**Screening crystals of space group Pmn2_1 that contain oxygen for a given maximum zone-centre phonon frequency without LO shift**

Which of the 14 crystals of space group Pmn2_1 that contain oxygen has a maximum zone-centre phonon frequency without LO shift of 771.77 cm⁻¹, to within 20.00 cm⁻¹? Calculations with MACE-MPA-0 in MACE 0.3.16 answer this, taking one candidate at a time. Values of mean nearest-neighbour distance for the candidates, from earlier calculations:

| candidate | mean nearest-neighbour distance (Å) |
|---|---|
| HfWO5 | 1.9189 |
| AlHO2 | 1.3691 |
| MgCuO2 | 1.9674 |
| TiNbO4 | 2.0040 |
| Sc2HfPbO6 | 2.1268 |
| VWO5 | 1.8373 |
| CdTeO4 | 1.9152 |
| TiSiO4 | 1.8430 |
| MgCoO2 | 1.9727 |
| Sc2TiPbO6 | 2.0458 |
| LaLu2AlO6 | 1.9905 |
| NbSO | 2.1441 |
| NbAlO4 | 1.8805 |
| TaIrO4 | 1.9842 |

Rule from earlier results, limited to crystals of space group Pmn2_1 that contain oxygen: a larger mean nearest-neighbour distance mostly goes with a lower maximum zone-centre phonon frequency without LO shift. This rule guides the choice.

Run 1: TiNbO4, 585.14 cm⁻¹. Too low. Next: CdTeO4, with a smaller mean nearest-neighbour distance (1.9152 Å). Result: 771.80 cm⁻¹. With this result the crystal matches the target of 771.77 cm⁻¹ within the tolerance, and the search stops.